## Tuning the mean nearest-neighbour distance of Ti2MoN3 (Immm) by pressure

This section finds, by PET-OMat-S calculations in UPET, the pressure at which the mean nearest-neighbour distance of Ti2MoN3 (Immm) comes within 0.0010 Å of 2.0978 Å. Calculations are available only at 0, 3, 6 and 12 GPa.

Starting at 0 GPa, the value obtained is 2.1087 Å. The result is too high. The next setting, 6 GPa, was taken on the side indicated by the fact that pressure usually brings the atoms closer together. It gave 2.0948 Å. The target lies between the results at 0 GPa and 6 GPa, so the next run is at 3 GPa, between the two. It gives 2.1016 Å. No setting meets the tolerance. The neighbouring settings 3 GPa and 6 GPa bracket the target 2.0978 Å, but neither result is close enough. The closest is 6 GPa, with 2.0948 Å. Linear interpolation between the two results reaches the target at about 4.7 GPa.

The table below gives every run in chronological order.

| pressure (GPa) | mean nearest-neighbour distance (Å) |
|---|---|
| 0 | 2.1087 |
| 6 | 2.0948 |
| 3 | 2.1016 |